Runs with PBEsol in VASP were used to locate the biaxial strain in its plane at which the band gap of Pt2SnSe6 (single layer) equals 1.05 eV to within 0.01 eV. We can run the calculations at 0, +0.5, +1 and +2 % and at no other setting.

At 0 %, the first calculation gives 1.00 eV.

The first result, taken at the outermost setting, was under the target. The search can only move one way from there, so +1 % followed, giving 1.05 eV.

That meets the target within the tolerance, and the search ends there.